Using VASP 6.6.1 and PBEsol, we sought the thickness of a film with (110) faces at which the mean nearest-neighbour distance of AlP (zinc blende) comes to 2.335 Å, with a tolerance of 0.003 Å. The possible settings are 3.9, 7.7, 11.6 and 15.5 Å, and no others.

First result: 2.350 Å, at 15.5 Å. Since the first run was already at an end of the range and came out too high, all remaining settings lie on one side. 7.7 Å is next and gives 2.335 Å. This lies close enough to the target of 2.335 Å, and the search is complete after two runs.